Solution: choosing one of the crystals of space group P-3m1 that contain nitrogen by its density of states near the Fermi level

The task is to pick from 13 crystals of space group P-3m1 that contain nitrogen one whose density of states near the Fermi level is 0.641 states/eV per atom, to within 0.010 states/eV per atom. I run AM05 calculations in VASP for one candidate after another. For each candidate I already know the volume per atom from earlier calculations:

| candidate | volume per atom (Å³) |
|---|---|
| Hf2NbN3 | 11.08 |
| HfRu2N3 | 9.90 |
| Ti2NbN3 | 9.77 |
| TaMoN2 | 10.15 |
| NbMo2N3 | 10.10 |
| TaNbN2 | 10.68 |
| WMoN2 | 9.82 |
| HfTa2N3 | 10.68 |
| HfNb2N3 | 10.70 |
| HfMo2N3 | 10.27 |
| NbMoN2 | 10.12 |
| HfW2N3 | 10.33 |
| CrMoN2 | 8.81 |

Among crystals of space group P-3m1 that contain nitrogen, a larger volume per atom has mostly gone with a lower density of states near the Fermi level in earlier results, and this guides my choice.

1. For Hf2NbN3, my first candidate, I obtain 0.330 states/eV per atom.
2. Since that falls short, I pick Ti2NbN3, with the smaller volume per atom of 9.77 Å³. Its result is 0.459 states/eV per atom.
3. The result is below the target. Next I try CrMoN2, whose volume per atom is smaller (8.81 Å³), and obtain 0.645 states/eV per atom.

That matches the target of 0.641 states/eV per atom within the tolerance, so I stop here.